Calculations with r2SCAN in the unnamed code seek the biaxial strain in its plane at which the ionisation energy of ZnH2O2 (single layer) equals 4.248 eV, within 0.009 eV. Calculations are available only at 0, +0.5, +1 and +2 %.

The first run is made at 0 %. The result is 4.067 eV. A result that is too low at an extreme setting leaves settings on one side only. The search therefore continued with +0.5 %. This run gave 4.115 eV. A linear estimate from the last two runs puts the target near +1.89 %. The closest setting is +2 %, which gives 4.247 eV. This is close enough to the target. The search took three runs in all.

The table below lists all runs described above, in the order in which they were made.

```
strain (%)  ionisation energy (eV)
0                            4.067
0.5                          4.115
2                            4.247
```